# Screening crystals that contain gallium for a chosen effective electron mass

This section searches 9 crystals that contain gallium for an effective electron mass of 0.37 mₑ, within 0.01 mₑ. Each candidate is calculated in turn with PBEsol in GPAW. The crystal structures had been relaxed with LDA before these calculations. Earlier calculations give the band gap for every candidate. They are listed below.

```
candidate           band gap (eV)
Al3GaSbAs3 (Cm)              0.85
LuAl2GaO6 (R3)               4.38
YScGaN3 (Imm2)               0.84
ScGaIn2O6 (R3)               2.53
Lu2ScGaS6 (P-6m2)            0.68
AlGaO3 (R32)                 4.33
GaInCd3SnO8 (Cm)             0.34
Y2ScAlGaIn3N8 (Cm)           1.26
AlGa6InAs8 (I-42m)           0.68
```

For crystals that contain gallium, earlier results link band gap and effective electron mass. A higher value of one mostly comes with a higher value of the other. The choice of candidates follows this. Candidate 1 is Al3GaSbAs3, with an effective electron mass of 0.29 mₑ. This result is too low. A crystal with a larger band gap is therefore next. This is ScGaIn2O6, with a band gap of 2.53 eV. It gives 0.28 mₑ. Contrary to the rule of thumb, ScGaIn2O6 moved the result away from the target. Other factors besides the band gap play a part. The search goes on from here. To bring the value up, we pick AlGaO3, whose band gap of 4.33 eV is larger. This yields 0.33 mₑ. The target is higher than this. A larger band gap is needed. LuAl2GaO6, with 4.38 eV, yields 0.37 mₑ. The target of 0.37 mₑ is reached within the tolerance. This crystal is the answer, found after four runs.